This section looks for the shear strain between [110] and [001] at which the mean nearest-neighbour distance of EuZn2Ge2 (P4/nmm) comes to 2.661 Å (to within 0.001 Å). The calculations use CHGNet 0.3.0 in the chgnet package. A run may be requested at 0, +1.5, +3 and +4.5 %, but not at any other setting.

Starting at 0 %, we obtain 2.679 Å.

With the first setting already at the limit of the range and its result too high, every remaining candidate lies on one side. Next in line is +3 %, with a result of 2.669 Å.

From the last two runs, a linear estimate places the target near +5.4 %. The run at +4.5 %, the nearest available, yields 2.661 Å.

This is within the tolerance of the target, and the search is complete.